# The density of states near the Fermi level of NbPSe (Immm) as a function of thickness of a film with (100) faces

Calculations with PBEsol in the unnamed plane-wave code serve to establish the thickness of a film with (100) faces at which NbPSe (Immm) attains a density of states near the Fermi level of 0.516 states/eV per atom, within 0.020 states/eV per atom. The available runs are restricted to the settings 3.4, 5.1, 6.9 and 8.6 Å.

The initial run is made at 6.9 Å and gives 0.606 states/eV per atom. The value is too high, but one run alone does not indicate the direction of change, so a second run follows at 5.1 Å, giving 0.683 states/eV per atom.

The last change went in the wrong direction. The next run is therefore placed on the other side, at 8.6 Å, and gives 0.527 states/eV per atom. With this result the target of 0.516 states/eV per atom is met within the tolerance, and the search ends.